### The share of Se replaced by S at which BeSe (zinc blende) reaches a set density

Runs with PBE in VASP are used to find the share of Se replaced by S at which BeSe (zinc blende) reaches a density of 4.156 g/cm³. A deviation of up to 0.090 g/cm³ is accepted. Calculations are available only at 0, 25, 50, 75 and 100 %.

The starting point is 100 %. There the value is 2.352 g/cm³. A value that is too low came from the first run. That run used a setting at the end of the range. The remaining candidates all lie on one side. 75 % comes next. The result is 2.886 g/cm³. A straight line through the last two runs reaches the target at about 16 %. The nearest available setting is 25 %. It gives 3.807 g/cm³. The last two runs define a straight line. It meets the target at about 6 %. The next run is at 0 %, the nearest available setting, and gives 4.201 g/cm³. This is within the tolerance. The search ends here.

All runs are collected in the following table. They appear in the order in which they were carried out.

```
share replaced (%)  density (g/cm³)
100                           2.352
75                            2.886
25                            3.807
0                             4.201
```